Which of 9 crystals that contain magnesium has a transverse speed of sound of 2.4 km/s, within 0.1 km/s? We calculate the transverse speed of sound for one candidate at a time with PET-OMAD-S+D3(BJ) in UPET 0.3.1. The table below lists the known mean atomic mass of each candidate.

| candidate | structure | mean atomic mass (u) |
|---|---|---|
| Mg4Te3Se | Pmm2 | 70 |
| Mg6TeSe3S2 | P3m1 | 48 |
| Mg2SeS | P-4m2 | 40 |
| Mg5Te3Se2 | I-4m2 | 66 |
| MgZnHgS3 | P3m1 | 64 |
| MgBeHgS3 | P3m1 | 55 |
| MgZn5Al4N8 | C2 | 32 |
| Mg3Bi2S2Cl8 | C2/m | 56 |
| Mg2Cd2TeS3 | R3m | 62 |

Previous results for crystals that contain magnesium point to a simple trend, in which those with a higher mean atomic mass mostly have a lower transverse speed of sound. The choice of candidates follows this trend.

The first candidate is Mg2Cd2TeS3, and its transverse speed of sound comes out as 1.9 km/s.

The value is too low. Mg2SeS has a lower mean atomic mass, namely 40 u, so it comes next, giving 2.2 km/s.

That is too low, so next comes a crystal with a lower mean atomic mass: MgZn5Al4N8, whose mean atomic mass is 32 u. It gives 2.8 km/s.

After three runs, the search stops without finding the crystal. The rule behind the search places its mean atomic mass between 32 u and 40 u, and no candidate left untried has a value there. The nearest we came was Mg2SeS, with 2.2 km/s.